Calculations with PBEsol in Quantum ESPRESSO 7.5, done for one candidate at a time, are used to find which of 13 crystals of three elements has a maximum zone-centre phonon frequency without LO shift of 190 cm⁻¹, within 20 cm⁻¹.

The following table lists the known mean atomic mass of every candidate.

| candidate | structure | mean atomic mass (u) |
|---|---|---|
| CsMgF3 | cubic perovskite | 42.84 |
| Pb2IN | R-3m | 138.83 |
| Al4GaP5 | Imm2 | 33.25 |
| TiTaC2 | P4/mmm | 63.21 |
| Zn3Hg2Te5 | I-4m2 | 123.53 |
| SrCaF4 | P4/nmm | 33.95 |
| VCoSi | half-Heusler | 45.99 |
| NaReO4 | I4_1/a | 45.53 |
| Ru2SiGe | Heusler | 75.71 |
| NbGaF6 | R-3 | 34.58 |
| Ti4AlN3 | P6_3/mmc | 32.56 |
| PdSiGe | I-4m2 | 69.05 |
| Al2HgS4 | I-4 | 54.68 |

Among crystals of three elements, a higher mean atomic mass has mostly gone with a lower maximum zone-centre phonon frequency without LO shift in earlier results, and the search uses this as a guide.

Starting with Al2HgS4, the calculation gives 450 cm⁻¹.

The next candidate, Ru2SiGe, has a higher mean atomic mass (75.71 u), as the last result was too high. It gives 278 cm⁻¹.

This is too high, so a crystal with a higher mean atomic mass comes next: Zn3Hg2Te5, whose mean atomic mass is 123.53 u. It gives 189 cm⁻¹.

That is close enough to 190 cm⁻¹, so the search stops after three runs.